For W2MoS9 (Cmmm), the mean nearest-neighbour distance depends on the pressure. Runs with PBEsol in the unnamed plane-wave code find the pressure that gives 2.3113 Å, within 0.0010 Å. The available settings are 0, 1, 2, 3 and 4 GPa. No other setting can be run.

At 3 GPa, the first run gives 2.2976 Å.

The value so far is too low. Since pressure usually brings the atoms closer together, the next setting is 1 GPa. It gives 2.3119 Å.

This matches 2.3113 Å within the tolerance. The search stops after two runs.